This brief searches 11 crystals that contain ruthenium for one whose density of states near the Fermi level is 0.61 states/eV per atom, to within 0.01 states/eV per atom. Each candidate is calculated in turn with PBEsol, using VASP. The mean nearest-neighbour distance of each candidate is known from earlier calculations and is listed below.

```
candidate           mean nearest-neighbour distance (Å)
Ni2RuSn (Heusler)                                2.5860
HfRu2N3 (P-3m1)                                  2.1376
IrRu (P4/mmm)                                    2.6837
Cu4Ru (R-3m)                                     2.5261
Ru6SiGe2 (P-6)                                   2.4050
Ta2Co3PtRu2 (C2/m)                               2.6321
TiRuCN (R3m)                                     2.0139
Nb4Ru2CN (P-3m1)                                 2.2987
NiRuGe2 (P2_1/m)                                 2.3951
TiCoPtRu (Pmmm)                                  2.6136
Ru4Mo (P-6m2)                                    2.6471
```

Earlier results indicate that, for crystals that contain ruthenium, the density of states near the Fermi level is mostly higher where the mean nearest-neighbour distance is larger. The choice of candidates follows this pattern.

We start with Cu4Ru, which gives 0.67 states/eV per atom. Since the value is too high, we turn to Ru6SiGe2, with a smaller mean nearest-neighbour distance of 2.4050 Å. The result is 0.79 states/eV per atom. For Ru6SiGe2, the result moved away from the target. This shows that the mean nearest-neighbour distance is not the whole story. The search goes on from here. Since the value is too high, we turn to HfRu2N3, with a smaller mean nearest-neighbour distance of 2.1376 Å. The result is 0.61 states/eV per atom. This crystal is the one that was looked for, and the search ends here.